For Ge3N4 (P6_3/m), which biaxial strain in the (0001) plane gives an electronic permittivity of 5.249, within 0.010? Each run is a PBEsol calculation in the unnamed code. The set of possible settings is fixed. It consists of 0, +1, +2 and +3 %.

At 0 %, the first run gives 5.183. A value that is too low at an end setting leaves one direction open. The search takes that direction. +1 % gives 5.255. That meets the tolerance, and the search stops after two runs. The runs, interpolated, place exactly 5.249 near +0.92 %.